The aim was to find which of 12 crystals that contain selenium had a band gap of 2.5 eV, within 0.1 eV. The band gap was calculated with HSE06 in the unnamed code for one candidate at a time. The following table records the mean nearest-neighbour distance of the candidates, taken from calculations made earlier.

```
candidate,mean nearest-neighbour distance (Å)
ZnBeTeSe (Pmm2),2.3835
Bi2SeO2 (I4/mmm),2.5027
ZnBeTeSe (P222_1),2.3830
Lu4Se3S (Pm-3m),2.7820
SnPb4TeSe4 (R3m),3.0800
LuSe (rock salt),2.8104
Pb6Te3SeS2 (Pmmm),3.1326
MgZnSe2 (R3m),2.5018
BaTiSe3 (P4mm),2.6474
CdSe (wurtzite),2.6595
ZnBeTeSe (I-4m2),2.3778
TiPbSe3 (P4mm),2.5148
```

For crystals that contain selenium, previous results indicated that the mean nearest-neighbour distance and the band gap mostly moved in opposite directions, those with a larger mean nearest-neighbour distance having a smaller band gap. This informed the selection.

The first calculation, for ZnBeTeSe (Pmm2), yielded 2.3 eV. Being too low, the result led to the choice of ZnBeTeSe (I-4m2), a crystal with a smaller mean nearest-neighbour distance of 2.3778 Å, which yielded 2.5 eV. This crystal satisfied the requirement of 2.5 eV, and the search closed after two runs.